Among 14 crystals that contain tellurium, one with a band gap of 4.577 eV within 0.200 eV is sought. The calculations use mTASK in VASP, one candidate at a time. The crystal structures used here had been relaxed beforehand with r2SCAN.

For all candidates the mean atomic mass is known in advance, as the table shows.

\begin{tabular}{lr}
\hline
candidate & mean atomic mass (u) \\
\hline
ZnCd2Te3 (P3m1) & 112.17 \\
InCuTe2 (P-4m2) & 108.39 \\
MgTe (zinc blende) & 75.95 \\
MgCdTe2 (Pmc2\_1) & 97.98 \\
MgZnTe2 (P-4m2) & 86.22 \\
IrSbTe (P2\_13) & 147.19 \\
ZnTe (NiAs type) & 96.49 \\
Mg2TeSe (P3m1) & 63.80 \\
Ag2SiTe3 (Cmc2\_1) & 104.44 \\
Ag2SnTe3 (Cmc2\_1) & 119.54 \\
HgCdTe2 (Pmc2\_1) & 142.05 \\
MgTe (wurtzite) & 75.95 \\
CaTe (NiAs type) & 83.84 \\
TlAgTe (Pnma) & 146.62 \\
\hline
\end{tabular}

Guiding the choice is a rule from earlier results for crystals that contain tellurium: as mean atomic mass rises, band gap mostly falls.

1. The first candidate is IrSbTe, with a band gap of 1.191 eV.
2. Too low. Next is ZnTe, whose mean atomic mass of 96.49 u is lower, with a result of 0.000 eV.
3. The result for ZnTe moved away from the target, against the rule of thumb, so mean atomic mass is not all that counts. The search goes on. Since the result is too low, Mg2TeSe is chosen next for its lower mean atomic mass of 63.80 u, and it gives 4.606 eV.

Here the result is within the tolerance around the target 4.577 eV, so this is the crystal sought.